# Finding the strain along [001] under uniaxial stress that gives MgTa2O6 (P4_2/mnm) a chosen uniaxial stress

The question here is at which strain along [001] under uniaxial stress the uniaxial stress of MgTa2O6 (P4_2/mnm) reaches 3.64 GPa, within 0.50 GPa. We answer it with PBEsol calculations in VASP. Keep in mind that runs are possible only at -1.6, -0.8, +0.8 and +1.6 %, and at no other setting.

The first run is at +0.8 %, and it gives 2.56 GPa. The result is too low. It helps to recall that more stretching needs more tensile stress. Following that, we try +1.6 %, which gives 5.00 GPa. The settings +0.8 % and +1.6 % are next to each other, and the target of 3.64 GPa falls between their results. Neither is close enough. The better of the two is +0.8 %, giving 2.56 GPa. If we join the two results with a straight line, it reaches the target at about +1.15 %.